Which of the crystals that contain tantalum has the required density of states near the Fermi level

Target: a density of states near the Fermi level of 0.35 states/eV per atom, within 0.01 states/eV per atom, among 12 crystals that contain tantalum. Candidates were calculated one by one with r2SCAN+rVV10 in VASP. The crystal structures had been relaxed beforehand with r2SCAN.

The table lists the known mean atomic mass of every candidate.

| candidate | structure | mean atomic mass (u) |
|---|---|---|
| Ta6SiGe | Pm-3 | 148.30 |
| Ba2ZrTaO6 | P4/mmm | 64.28 |
| Ta2WN3 | P-6m2 | 97.96 |
| Ti2TaMoSi4 | Pmm2 | 60.62 |
| Hf2TaVSi4 | Pmmm | 87.65 |
| TiTaNbC3 | I4mm | 59.63 |
| TaW3Si5 | Cm | 96.99 |
| Hf2TiTaSi4 | Pmmm | 87.27 |
| TaAl | Cmmm | 103.97 |
| TaRuPb2O6 | P4/mmm | 79.24 |
| HfTa2NbC4 | Cm | 85.17 |
| TaNbN2 | Cm | 75.47 |

Earlier results for crystals that contain tantalum suggest that the density of states near the Fermi level is mostly higher where the mean atomic mass is higher, and the search uses this as a guide.

The search starts with TaAl, giving 0.41 states/eV per atom. Above the target, hence a lower mean atomic mass: TaW3Si5, with 96.99 u, gives 0.35 states/eV per atom. So this is the one, and the search is complete after two runs.